Target: volume per atom of Zr3HfTi2N6 (Cm) equal to 11.44 Å³ (tolerance 0.01 Å³). Varied: biaxial strain in the (001) plane. Method: PET-OMat-S, UPET 0.3.1. No runs are provided outside the set -1, -0.5, 0, +0.5 and +1 %.

A first calculation at 0 % gives 11.29 Å³. Value so far: too low. Physically, stretching a crystal usually gives it more volume. The search therefore moves to +1 %, with the result 11.44 Å³. That lies within the tolerance, so no further runs are made.